### A screen of crystals that contain nitrogen for a chosen effective hole mass

To find a crystal with an effective hole mass of 0.83 mₑ (tolerance 0.02 mₑ) among 13 crystals that contain nitrogen, we calculated candidates individually with PBE in Quantum ESPRESSO. The crystal structures used here had previously been relaxed with PBEsol.

Values of the band gap from earlier calculations are available for all candidates and are collected in the table below.

| candidate | structure | band gap (eV) |
|---|---|---|
| Y2GaN3 | I4/mmm | 0.70 |
| Sc2AlN3 | C2/m | 0.40 |
| GaB3P2N2 | P3m1 | 0.59 |
| Ca2ZnN2 | I4/mmm | 0.72 |
| Sc3In2N5 | R-3m | 1.21 |
| Si3Ge3N8 | R-3m | 2.68 |
| Li2Mg2PN | R3m | 0.68 |
| Sc3InN4 | R-3m | 0.67 |
| Y3Sc2InN6 | P2/m | 0.57 |
| YScN2 | P3m1 | 1.25 |
| Sc2AlGaInN5 | C2/m | 1.00 |
| Al6P5N | P31m | 1.51 |
| B3AsPN | P3m1 | 0.30 |

In earlier results for crystals that contain nitrogen, those with a larger band gap were mostly found to have a larger effective hole mass, and the candidates were selected accordingly.

Starting with Ca2ZnN2, we obtain an effective hole mass of 0.79 mₑ. The result falls short of the target. Moving to a larger band gap, we calculated Sc2AlGaInN5 (1.00 eV) and obtained 0.69 mₑ. Against the expected trend, Sc2AlGaInN5 moved the result further from the target. Since the band gap does not account for everything, we continued. With the value below the target, we turned to Al6P5N, whose band gap is larger at 1.51 eV, giving 0.43 mₑ. For Al6P5N, the value departs from the target despite the rule of thumb, showing that the band gap is not all that matters. We proceeded with the search. Next, Si3Ge3N8 was chosen for its larger band gap of 2.68 eV, since the previous value was too low. It yields 0.84 mₑ. No other candidates were needed, because this crystal meets the target of 0.83 mₑ within the tolerance.